**Target minimum direct gap among crystals of three elements**

The question here is which of 12 crystals of three elements has a minimum direct gap of 3.138 eV, to within 0.090 eV. We calculate the minimum direct gap for one candidate at a time with PBE0 in VASP 6.6.1. Before these calculations, all structures had been relaxed using r2SCAN.

We already have the mean atomic mass for all the candidates. It is given in the table below.

```
candidate         mean atomic mass (u)
GaIn5P6 (P-4m2)                   69.1
Na3V6N11 (P4bm)                   26.4
Sc4InN5 (Immm)                    36.5
La4NiO8 (Cmmm)                    57.1
Ga2SbAs (Pmn2_1)                  84.0
Yb2Ti2O7 (Fd-3m)                  50.3
HfTiO4 (Pmmm)                     48.4
K4PbTe3 (I4/mcm)                  93.3
VAg3O4 (C2/c)                     54.8
W3MoO12 (I4mm)                    52.5
AlIn5N6 (P31m)                    57.1
GaB3P4 (Cm)                       28.3
```

Previous results for crystals of three elements point to a trend: a higher mean atomic mass mostly comes with a smaller minimum direct gap. The search follows this trend. The search begins with GaIn5P6, giving 2.224 eV. The value falls short of the target, which points to a lower mean atomic mass. The next candidate is Yb2Ti2O7, with 50.3 u, giving 5.006 eV. Too high, then, so we look for a higher mean atomic mass and pick AlIn5N6 (57.1 u). The result is 1.975 eV. The linear estimate from the last two results is a mean atomic mass of about 54.5 u. The closest remaining candidate is VAg3O4, at 54.8 u, which gives 3.187 eV. That makes this the crystal we were after, and the search is complete.